Here we have 13 crystals with the zinc-blende structure, and we want the one whose minimum direct gap is 1.5 eV, within 0.1 eV. We'll compute minimum direct gap candidate by candidate with B3LYP in VASP. The geometries come from an earlier relaxation with PBE. We start from the mean atomic mass of each candidate, which is already known:

```
candidate  mean atomic mass (u)
SnC                          65
InAs                         95
ZnTe                         96
ZnS                          49
SiC                          20
ZnO                          41
AlP                          29
ScAs                         60
ZnSe                         72
GaP                          50
BAs                          43
SiGe                         50
AlAs                         51
```

So to pick the next candidate, we lean on what earlier results show for crystals with the zinc-blende structure: those with a higher mean atomic mass mostly have a smaller minimum direct gap.

First up is AlP: 4.5 eV. The value being too high, the search turns to ZnSe, which has a higher mean atomic mass (72 u). Its calculated value is 2.5 eV. Fitting a straight line through the last two results, we'd want a mean atomic mass of roughly 94 u. InAs comes closest among the rest at 95 u. It gives 0.4 eV. Think of it as a window on mean atomic mass, from 72 u up to 95 u. The results so far, together with the rule behind the search, say the crystal for 1.5 eV belongs in there. No candidate we still have untried is inside the window. ZnSe is the closest, with 2.5 eV.